The following question is considered: which of 15 films with (11-20) faces has an electron affinity of 3.51 eV, within 0.10 eV? The electron affinity is obtained with r2SCAN in the unnamed code, one candidate after another. The structures used here had previously been relaxed with PBE.

Earlier calculations provide the band gap for every candidate. These values are collected in the following table.

```
candidate         crystal structure             film  band gap (eV)
RbScO2(11-20)              P6_3/mmc            4.9 Å           2.30
MgTiO3(11-20)                   R-3           10.2 Å           3.26
Ge2Sn(11-20)                  P-3m1  8.6 Å, H-capped           0.83
ZrCdSeC(11-20)                 P3m1            6.0 Å           1.28
Si2GeC(11-20)                   R3m            3.4 Å           0.76
CdSnTe3(11-20)                  R3m            4.4 Å           1.32
In2AsP(11-20)                   R3m            8.6 Å           1.30
In4P3N(11-20)                   R3m            8.1 Å           1.05
Ge3Sn(11-20)                    R3m  6.4 Å, H-capped           1.17
GaIn4P5(11-20)                  R3m            4.2 Å           2.13
Pb4TeSeS2(11-20)                R3m           11.0 Å           1.00
AlGaPN(11-20)                   R3m            3.5 Å           0.91
GaAlSb2(11-20)                  R3m            8.8 Å           0.95
NaLaSeO(11-20)                  R3m            4.0 Å           3.11
GaInN2(11-20)                   R3m            5.1 Å           0.79
```

Among films with (11-20) faces, earlier results indicate that the electron affinity is mostly smaller where the band gap is larger. The candidates are selected with this in mind. The first candidate is GaInN2(11-20), for which an electron affinity of 4.52 eV is obtained. A crystal with a larger band gap is needed because the last value is too high. The choice falls on CdSnTe3(11-20) (band gap 1.32 eV), which gives 3.94 eV. Since the value exceeds the target, a candidate with a larger band gap is chosen, namely RbScO2(11-20) (2.30 eV). The calculation yields 0.85 eV. This result is too low, so a crystal with a smaller band gap is taken next: GaIn4P5(11-20), with a band gap of 2.13 eV. It gives 3.56 eV. The result lies within the tolerance of the target, so this is the crystal that was looked for, and the search is concluded after four runs.